# Finding a crystal with a given surface energy among films that contain molybdenum

The question is which of 10 films that contain molybdenum reaches a surface energy of 0.94 J/m², to within 0.06 J/m². Each candidate is calculated separately with SevenNet-0, using SevenNet 0.13.0. Before choosing, we collect what is already known. Earlier calculations provide the mean nearest-neighbour distance for each candidate:

```
candidate       crystal structure    film  mean nearest-neighbour distance (Å)
Mo2AsP(100)                Pmn2_1   9.8 Å                                2.436
NiMo(101)                  P4/mmm   6.4 Å                                2.578
MoSi2(001)                 I4/mmm   7.8 Å                                2.558
W2MoSi6(001)                 Immm  19.4 Å                                2.588
Pd8Mo(100)                 I4/mmm   8.2 Å                                2.694
TiMo(010)                    Cmmm   4.7 Å                                2.624
Ta3WMo2(110)               P4/mmm   9.0 Å                                2.716
MoSO(110)            half-Heusler   9.8 Å                                2.144
MoO2(100)                P4_2/mnm   9.3 Å                                1.967
VMo2Si5Ge(010)                 Cm   4.5 Å                                2.491
```

The choice is guided by earlier results for films that contain molybdenum. In these, the crystals with a larger mean nearest-neighbour distance mostly also have a higher surface energy.

Candidate 1 is TiMo(010), with a calculated surface energy of 2.35 J/m².

This is too high, so the next candidate should have a smaller mean nearest-neighbour distance. We take MoSO(110), whose mean nearest-neighbour distance is 2.144 Å. It gives −0.37 J/m².

Linear estimate from the last two results: mean nearest-neighbour distance about 2.375 Å. The nearest remaining candidate, Mo2AsP(100) at 2.436 Å, gives 1.25 J/m².

No crystal was found. To see why the search stops, compare two facts. First, the results so far and the search rule require a mean nearest-neighbour distance between 2.144 Å and 2.436 Å. Second, none of the candidates not yet tried lies in that range. The result nearest to the range was 1.25 J/m², for Mo2AsP(100).